The aim here is to find the shear strain between [110] and [001] at which CoNi3Si8 (P4/mmm) has a mean nearest-neighbour distance of 2.2802 Å to within 0.0006 Å. We address this with LDA in Quantum ESPRESSO 7.5. Runs are available at 0, +1.12, +2.25 and +3.38 % and at no other settings.

Beginning at 0 %, we find 2.2885 Å. Because the first run was already at a limit of the range and came out too high, the remaining choices all fall on one side. +1.12 % was next in line and produced 2.2844 Å. From a straight line through the last pair of results, the target should be reached near +2.3 %. The nearest setting available to us is +2.25 %, and it yields 2.2802 Å. This is close enough to 2.2802 Å to satisfy the tolerance, and the search stops at this point.